### Finding the biaxial strain in the plane normal to [001] that gives SiC (wurtzite) a target width of the top valence band

The question is at which biaxial strain in the plane normal to [001] the width of the top valence band of SiC (wurtzite) reaches 4.33 eV, within 0.02 eV. I answered it with PBEsol calculations in the unnamed plane-wave code. For this one, runs can be done at -3, -2.4, -1.2 and 0 % and nowhere in between.

The run at 0 % is the starting point, and it yields 3.93 eV. Since the opening run sat at an extreme of the available settings and fell short, there is only one direction left to go. The next choice is therefore -2.4 %, which gives 4.23 eV. The linear estimate through the last two runs is about -3.20 %. Running the nearest setting, -3 %, gives 4.33 eV. That meets the target within the tolerance, and the search ends here.